Using rev-vdW-DF2 in Quantum ESPRESSO 7.5, we search for the biaxial strain in the (0001) plane at which the volume per atom of GeBi3SbTe7 (P3m1) comes to 33.76 Å³, allowing a deviation of 0.09 Å³. We can run the calculation only at -3, -1.5, 0, +1.5 and +3 %.

At 0 %, the starting point, the calculation yields 32.83 Å³. So far the value is too low. Given that stretching a crystal usually gives it more volume, the search turns to +1.5 %, where the calculation yields 33.28 Å³.

From a linear estimate through the last two points, the target lies at about +3.1 %. At +3 %, the closest available setting, the calculation gives 33.71 Å³. This lies within the tolerance, and the search ends after three runs.

The table below collects the runs just described and keeps the order in which they were carried out.

```
strain (%)  volume per atom (Å³)
0                          32.83
1.5                        33.28
3                          33.71
```